Data on films that contain cobalt: selection by maximum atomic spin moment

Which of 13 films that contain cobalt has a maximum atomic spin moment of 3.72 μB, within 0.10 μB? The maximum atomic spin moment is calculated for one candidate at a time, with r2SCAN+rVV10 in VASP 6.6.1. All calculations were performed on structures previously relaxed with PBEsol.

The following table lists the candidates together with their density of states near the Fermi level, taken from earlier calculations.

| candidate | crystal structure | film | DOS within 0.2 eV of the Fermi level (states/eV per atom) |
|---|---|---|---|
| Al3Co5Pt2(110) | – | 10 Å, Pt at the surface | 0.578 |
| CoNiSi2(110) | Pmm2 | 4.3 Å | 0.482 |
| CoSn2(101) | I4/mcm | 4.1 Å | 0.447 |
| Co3Ge2(11-20) | P-6m2 | 7.8 Å | 0.626 |
| MnCo2Sb(110) | Heusler | 4.2 Å | 0.777 |
| MnCdCoSi(110) | P4mm | 3.9 Å | 0.811 |
| CoNiRu2(110) | Pmmm | 6.3 Å | 1.024 |
| ZrCo2Sn(110) | Heusler | 6.6 Å | 0.613 |
| MnFe2Co2(001) | Immm | 12.3 Å | 0.774 |
| AlCoCuW(110) | P4mm | 3.9 Å | 0.642 |
| FeCoB(110) | Fmmm | 7.1 Å | 0.598 |
| MnFeCoNi(110) | Pmm2 | 4.0 Å | 0.702 |
| Fe4Co(001) | I4/mmm | 21.1 Å | 0.584 |

The choice was guided by earlier results for films that contain cobalt, in which the maximum atomic spin moment is mostly larger where the density of states near the Fermi level is higher.

For the first candidate, Al3Co5Pt2(110), a value of 1.88 μB is found. The last value lies below the target. Moving to a higher density of states near the Fermi level, MnCdCoSi(110) (0.811 states/eV per atom) is calculated, and 3.78 μB is obtained. The target 3.72 μB is thereby met, so this crystal was taken as the one looked for.